## Which of the crystals of three elements has the wanted maximum zone-centre phonon frequency without LO shift

Of 14 crystals of three elements, I want the one whose maximum zone-centre phonon frequency without LO shift is 222 cm⁻¹, within 20 cm⁻¹. Calculations with PBE in VASP 6.6.1 are done for one candidate at a time. The bulk modulus of each candidate is known from earlier calculations and is listed below.

| candidate | structure | bulk modulus (GPa) |
|---|---|---|
| Li2LaAl | Heusler | 40.5 |
| Al2InSb3 | P3m1 | 45.0 |
| YSc4N5 | I4/m | 186.6 |
| Li2CdPt | F-43m | 66.3 |
| GdLuO3 | P3m1 | 141.6 |
| MgHgTe2 | P6_3mc | 33.9 |
| Zr3GeO8 | Immm | 192.0 |
| YGaN2 | P3m1 | 118.5 |
| RbPbI3 | cubic perovskite | 14.8 |
| LiBeP | P4/nmm | 63.1 |
| In4Sb3P | Pmm2 | 40.8 |
| ZnIn2Se4 | I-4 | 28.7 |
| NiCu2O3 | P4_2/mmc | 155.1 |
| ZnSiO3 | R-3 | 181.1 |

Among crystals of three elements, the bulk modulus and the maximum zone-centre phonon frequency without LO shift have mostly risen together in earlier results: where the bulk modulus is higher, the maximum zone-centre phonon frequency without LO shift is usually higher. The search uses this as a guide.

1. I start with YSc4N5, which gives 554 cm⁻¹.
2. Above target. The next choice is Li2CdPt, with a lower bulk modulus of 66.3 GPa, giving 346 cm⁻¹.
3. The result is above the target. I turn to a crystal with a lower bulk modulus, ZnIn2Se4 (28.7 GPa), which gives 201 cm⁻¹.
4. A straight line through the last two results puts the target at a bulk modulus of about 34.1 GPa. Of those left, MgHgTe2 comes nearest (33.9 GPa). It gives 253 cm⁻¹.

Summary after four runs: the search found no crystal. With 222 cm⁻¹ as the target, the search rule and the results in hand place the wanted bulk modulus between 28.7 GPa and 33.9 GPa, and no remaining candidate has a value there. The closest result was 201 cm⁻¹, for ZnIn2Se4.